I wanted to know at which thickness of a hydrogen-capped film with (11-20) faces the minimum direct gap of Si3Sn (R3m) reaches 1.5 eV, within 0.1 eV. I answered this with calculations using PBE in GPAW 26.7.0. The answer has to come from runs at 6.1, 8.1, 10.2 and 12.2 Å, as I cannot run at any other setting.

At 8.1 Å, the first run gives 1.2 eV. The value is too low. With a single run the direction is not yet clear, so I tried 6.1 Å next, which gives 1.5 eV. With this result the search is finished, after two runs in total.